At which share of Se replaced by S does the in-plane Young's modulus of HfSe2 (single layer) reach 70.9 N/m, within 0.3 N/m? This section answers the question with PBEsol calculations in VASP 6.6.1. Keep in mind that the settings are fixed in advance. Only 0, 16.7, 66.7, 83.3 and 100 % can be used.

We start at 0 %. This gives 70.4 N/m. The first run used a setting at one end of the range, and its value came out too low. Only settings on one side remain, so the next run uses 66.7 %. It gives 77.2 N/m.

The target lies between the results at 0 % and 66.7 %, so the next run is at 16.7 %, between the two. It gives 71.9 N/m. The search ends without a match. Between 0 % and 16.7 % the result passes 70.9 N/m, yet both values stay outside the tolerance. The best available choice is 0 %, which gives 70.4 N/m. A linear estimate places the target at about 6 %.